This search determined the biaxial strain in the (100) plane at which the volume per atom of PdPt3Si3Ge (Pm) equalled 15.70 Å³ within 0.02 Å³, using SevenNet-0 in SevenNet 0.13.0. Only the settings -1.5, 0, +1.5 and +3 % were open to calculation.

At 0 %, the starting point, the result was 15.74 Å³. -1.5 % was tried next and gave 15.63 Å³. It had been chosen because the value was too high and because stretching a crystal usually gives it more volume. The results for the neighbouring settings -1.5 % and 0 % lay on either side of 15.70 Å³, and both were outside the tolerance. The closest was 15.74 Å³, obtained with 0 %. Interpolating linearly between the two results gave about -0.5 % for the target.